### Adjusting pressure to reach a target elastic constant C11 in TaC (rock salt)

For TaC (rock salt), the question is which pressure gives an elastic constant C11 of 850.5 GPa, with a tolerance of 4.0 GPa. The runs use PBEsol in Quantum ESPRESSO. Calculations are available only at 0, 2.5, 5 and 7.5 GPa.

The search begins at 2.5 GPa, which gives 804.9 GPa. That is too low. To find out which way the value moves, a second run is made at 5 GPa, and it gives 828.7 GPa. Drawing a straight line through the last two results puts the target near 7.3 GPa. The run is made at 7.5 GPa, the nearest available setting, and gives 852.2 GPa. This meets the target of 850.5 GPa within the tolerance, which ends the search.

The table below lists all of these runs in the order in which they were made.

```
pressure (GPa)  C11 (GPa)
2.5                 804.9
5                   828.7
7.5                 852.2
```